Which of these 12 crystals that contain silver reaches a band gap of 2.131 eV, to within 0.090 eV? Candidates were calculated one by one, MS0 in VASP.

The volume per atom of each candidate is known from earlier calculations:

| candidate | structure | volume per atom (Å³) |
|---|---|---|
| GaAgTe2 | I-42d | 30.0 |
| AgBiTe2 | P4/mmm | 28.9 |
| AgBiTe2 | R-3m | 28.3 |
| Sc2AgAsSe2 | I-4m2 | 28.1 |
| NaBeAgSnSe4 | I-4 | 25.3 |
| Ag3PS4 | I-42m | 21.8 |
| AlAgS2 | P6_3/mmc | 19.7 |
| Al2AgAsSe2 | I-4m2 | 24.1 |
| AlAgSe2 | I-42d | 24.5 |
| InCd2AgSe4 | I-42m | 28.5 |
| In2AgAsSe2 | I-4m2 | 28.3 |
| AgPN2 | I-42d | 11.0 |

In crystals that contain silver, the volume per atom and band gap have mostly moved in opposite directions in earlier results: a larger volume per atom, a smaller band gap. That is used to pick the next candidate.

First candidate: AgBiTe2 (P4/mmm), with a band gap of 0.000 eV.

Too low, so next a crystal with a smaller volume per atom: AgPN2 (11.0 Å³), which gives 2.175 eV.

Within tolerance: AgPN2 gives 2.175 eV. Total: two runs.